Among 12 crystals that contain silicon, we look for one with an effective hole mass of 2.47 mₑ, within 0.09 mₑ. Each candidate is calculated in turn, using rSCAN in VASP 6.6.1. Structural relaxation was carried out earlier with PBEsol and not repeated for these calculations. Earlier calculations give the following values of minimum direct gap for the candidates.

| candidate | minimum direct gap (eV) |
|---|---|
| SiSn (R3m) | 0.70 |
| SiSn3O8 (Immm) | 2.08 |
| ScTaSi2O8 (I-4m2) | 4.43 |
| SiC (R3m) | 3.41 |
| TiSi6C7 (R3m) | 1.68 |
| Si5Sn (I-4m2) | 0.46 |
| Si7GeC8 (R3m) | 3.31 |
| Si7Ge (Amm2) | 0.85 |
| SiGe2SnO8 (Pm) | 2.45 |
| Zr2HfSiO8 (Pmmm) | 2.21 |
| SiTeO4 (Cmmm) | 0.99 |
| Si2GeSnO8 (Imm2) | 3.31 |

We choose with a rule drawn from earlier results for crystals that contain silicon: a larger minimum direct gap mostly means a larger effective hole mass.

The search begins with Si7Ge, which gives 0.20 mₑ. The value is below the target, so we turn to a crystal with a larger minimum direct gap. For ScTaSi2O8, at 4.43 eV, the result is 2.51 mₑ. Since the result lies within the tolerance, this is the crystal sought and no further candidates need checking.